The volume per atom of N (Pa-3) is calculated at several values of strain along [110] under uniaxial stress with rev-vdW-DF2 in VASP, until it reaches 20.807 Å³ to within 0.007 Å³. Calculations are available only at -3.6, -2.4, -1.2 and 0 %.

The search begins at 0 %, which gives 20.828 Å³.
At this stage the result is too high. It is known that stretching a crystal usually gives it more volume, so the search moved to -1.2 %, which gave 20.806 Å³.
That is close enough to the target of 20.807 Å³, and the search stops after two runs.